Among 8 crystals that contain barium, we look for one with a formation energy of -1.28 eV/atom, to within 0.06 eV/atom. Each candidate is calculated in turn with r2SCAN, using VASP 6.6.1.

Each candidate's mean atomic mass is known in advance. Here they are.

```
candidate	structure	mean atomic mass (u)
BaSn5	P6/mmm	121.8
BaCu2AsP	P4mm	74.1
BaPdPb2O4	I4/mmm	90.3
Ba2Ca2BiPS	I4mm	89.5
BaSrZrTiO6	Pm	46.0
BaAg2Se2	P-3m1	102.2
BaBiO3	P2_1/c	78.9
BaSrNi2S6	P-6m2	53.5
```

Earlier results for crystals that contain barium show that those with a higher mean atomic mass mostly have a higher formation energy, and this guides the choice.

Our first choice is BaAg2Se2. The result is -1.02 eV/atom. That is too high, so we turn to a crystal with a lower mean atomic mass: BaPdPb2O4, whose mean atomic mass is 90.3 u. It gives -1.30 eV/atom. The search is complete after two runs, since this crystal meets the requirement.